At which strain along [010] under uniaxial stress does the mean nearest-neighbour distance of FeCo (C2/m) hit 2.4407 Å, within 0.0007 Å? We find out by running EAM calculations in LAMMPS 22 Jul 2025. For this study, runs are limited to 0, +1.5, +3 and +4.5 %, with nothing in between.

Our first run is at 0 %. It comes out at 2.4458 Å. Run one was already at the end of the range, and the value was too high. That leaves one direction to go, so the next run used +3 %. Result: 2.4363 Å. A straight line through the last two runs reaches the target at about +1.6 %. The nearest available setting is +1.5 %, which gives 2.4410 Å. Close enough to the target of 2.4407 Å, so we are done after three runs.